For KLiTa2O6 (R3), the pressure that gives a volume per atom of 11.992 Å³, within 0.040 Å³, is sought with SevenNet-l3i5+D3(BJ) calculations in SevenNet. The search is limited to runs at 0, 1.5, 3 and 6 GPa.

The first run, at 0 GPa, gives 12.385 Å³. So far the result is too high, and pressure lowers the volume per atom. The search therefore moves to 3 GPa: 11.990 Å³.

The result lies within tolerance, and the search is complete after two runs. By interpolation, about 2.98 GPa would give exactly 11.992 Å³.